Which of 13 crystals that contain bismuth has a minimum direct gap of 1.738 eV, within 0.080 eV? The minimum direct gap is calculated with PBEsol in VASP, one candidate at a time. For each candidate, the formation energy comes from earlier calculations. They are listed below.

<table>
<tr><th>candidate</th><th>structure</th><th>formation energy (eV/atom)</th></tr>
<tr><td>Bi2O3</td><td>P2_1/c</td><td>−1.29</td></tr>
<tr><td>KHf2BiO6</td><td>I-42m</td><td>−2.76</td></tr>
<tr><td>Sr2TaBiO6</td><td>R-3</td><td>−2.63</td></tr>
<tr><td>LiTi2BiO6</td><td>R3</td><td>−2.54</td></tr>
<tr><td>KBiF6</td><td>P4_2/mcm</td><td>−2.21</td></tr>
<tr><td>LaSc2BiO6</td><td>I-42m</td><td>−2.96</td></tr>
<tr><td>NaBeBi</td><td>P6_3/mmc</td><td>0.00</td></tr>
<tr><td>KCaBi</td><td>P4/nmm</td><td>−0.71</td></tr>
<tr><td>Li2BiAsO6</td><td>R3</td><td>−1.47</td></tr>
<tr><td>LaNiBi</td><td>half-Heusler</td><td>−0.71</td></tr>
<tr><td>ScAu2BiO4</td><td>P-3m1</td><td>−1.44</td></tr>
<tr><td>NbZn2BiN4</td><td>Pm</td><td>−0.13</td></tr>
<tr><td>Na2NbBiO6</td><td>R3</td><td>−1.88</td></tr>
</table>

The choice of candidates draws on a trend seen in crystals that contain bismuth. There, a higher formation energy mostly goes with a smaller minimum direct gap.

First up is KCaBi, with a result of 1.107 eV.

That is too low, so the next candidate should have a lower formation energy. The choice is Li2BiAsO6, whose formation energy is −1.47 eV/atom. It gives 1.779 eV.

That makes this crystal the answer. It took two runs to find it.